### Finding the biaxial strain in the (001) plane that gives C (diamond) a chosen in-plane stress

We asked at which biaxial strain in the (001) plane the in-plane stress of C (diamond) reaches −21.01 GPa, to within 2.00 GPa, and answered this with PBEsol calculations in GPAW. Only the settings -1.6, -0.8, +0.8 and +1.6 % are accessible in these calculations.

A first run at +1.6 % gives 17.79 GPa.
At this point the value is too high. It is known that more stretching needs more tensile stress. Following this, we chose +0.8 %, which gives 9.15 GPa.
The linear estimate based on the last two runs is about −1.99 %. At −1.6 %, the nearest setting available, the result is −20.05 GPa.
This is within the tolerance, so the search is complete.